# Matching a target formation energy among crystals that contain magnesium

Among 10 crystals that contain magnesium, which one reaches a formation energy of -2.429 eV/atom, within 0.100 eV/atom? Calculations with PBE in GPAW 26.7.0 go through them one at a time.

For every candidate, earlier calculations provide the volume per atom, listed below.

| candidate | structure | volume per atom (Å³) |
|---|---|---|
| LuYMgO4 | I4mm | 12.03 |
| MgSe | NiAs type | 20.93 |
| MgHgSe2 | P3m1 | 28.82 |
| Li2MgGe2Pb | R3m | 22.59 |
| CaMgHN | I-4m2 | 13.55 |
| MgZn2Cd2Te5 | C2/m | 26.37 |
| MgHgS2 | P3m1 | 25.01 |
| Lu2MgC2 | P-3m1 | 15.27 |
| Mg2TiSnO6 | P4mm | 13.64 |
| Li2LuMg | Heusler | 21.90 |

For crystals that contain magnesium, earlier data suggest the volume per atom and the formation energy mostly rise together: a larger volume per atom usually means a higher formation energy. This steers the search.

Candidate one is Lu2MgC2, and it gives -0.043 eV/atom. That is too high, so a crystal with a smaller volume per atom is next: LuYMgO4, whose volume per atom is 12.03 Å³. It gives -3.017 eV/atom. Joining the last two results with a straight line suggests a volume per atom near 12.67 Å³. Among those left, CaMgHN is nearest with 13.55 Å³. It comes out at -0.568 eV/atom. Result: no crystal found. The expected volume per atom is somewhere between 12.03 Å³ and 13.55 Å³, going by the data so far and the rule used to pick candidates. No untried candidate lies in that interval. For reference, the closest value came from LuYMgO4: -3.017 eV/atom.